# Setting the volume per atom of Ta5Si3 (I4/mcm) by biaxial strain in the (110) plane

For Ta5Si3 (I4/mcm), the biaxial strain in the (110) plane is varied until the volume per atom equals 15.55 Å³ within 0.02 Å³. Each run is a PET-MAD-S 1.6 calculation in UPET. Calculations can be carried out for -1, -0.5, 0, +0.5 and +1 % only, and at no other setting.

Run 1 at 0 %: 15.75 Å³. The current value is too high. Since stretching a crystal usually gives it more volume, the next run uses −1 %. It gives 15.51 Å³. Between −1 % and 0 % the result crosses the target. The run at −0.5 % gives 15.63 Å³. The results for the adjacent settings −1 % and −0.5 % enclose 15.55 Å³, yet each lies outside the tolerance. The closest result belongs to −1 % and amounts to 15.51 Å³. Joining the two results by a straight line gives an estimate of about −0.83 % for the target.